The search varies the biaxial strain in the (001) plane until the volume per atom of K2BrCl (P4/mmm) matches 34.3 Å³ within 0.1 Å³, using PET-MAD-S 1.6 in UPET 0.3.1. Runs are possible at -1, 0, +1 and +2 % only.

At 0 %, the first calculation gives 33.7 Å³.
The value so far is too low. Since stretching a crystal usually gives it more volume, the search moves to +1 %, which gives 34.3 Å³.
The run at +1 % meets the target of 34.3 Å³ with 34.3 Å³, after two runs in all.